## Target density among crystals of two elements

Target: a density of 4.77 g/cm³ ± 0.10 g/cm³, sought among 16 crystals of two elements. Each candidate is a separate Stillinger-Weber calculation in LAMMPS 22 Jul 2025. The mean atomic mass of each candidate is already known and is listed below.

```
candidate,mean atomic mass (u)
GaN (P4_2/mnm),42
HgSe (zinc blende),140
HgTe (zinc blende),164
ZnTe (zinc blende),96
CdTe (P3_221),120
HgS (R3m),116
ZnS (zinc blende),49
HgTe (wurtzite),164
CdSe (P4_2/mnm),96
CdS (wurtzite),72
ZnSe (P6_422),72
CdTe (zinc blende),120
CdTe (P6_422),120
CdS (zinc blende),72
GaN (zinc blende),42
ZnTe (P3m1),96
```

Earlier results for crystals of two elements show that those with a higher mean atomic mass mostly have a higher density, and this guided the choice of candidates. A first calculation for CdTe (P3_221) returns 6.22 g/cm³. Too high. Moving to a lower mean atomic mass, the search takes CdS (wurtzite), at 72 u, which returns 4.83 g/cm³. That matches 4.77 g/cm³ closely enough, so the search stops after two runs.